For NbMo3Te3Se2S3 (Pm), we are looking for the strain along [100] under uniaxial stress that gives a volume per atom of 20.941 Å³ within 0.010 Å³. Each run is a PBE+D3(BJ) calculation in VASP. The available settings are 0, +0.75, +1.5 and +2.25 %, and nothing in between can be run.

At 0 %, the starting point, the result is 20.763 Å³. So far the result is too low. Since stretching a crystal usually gives it more volume, we moved to +0.75 % next, and that gave 20.849 Å³.

A straight line through the last two runs reaches the target at about +1.55 %. The nearest setting we can use is +1.5 %, which gives 20.942 Å³. That result falls inside the tolerance, which completes the search.